At which biaxial strain in the (001) plane does the volume per atom of TiW (Cmmm) reach 16.439 Å³, within 0.020 Å³? This was determined by PET-OMat-S calculations in UPET. Calculations are available only at -2, -1, 0, +1 and +2 %.

The value obtained at +1 %, the starting point, is 16.324 Å³. So far the value is too low. It is known that stretching a crystal usually gives it more volume. The search therefore continues with +2 %, and the result is 16.439 Å³. The search ends at +2 %, where the value of 16.439 Å³ meets the target. In total, two runs were needed.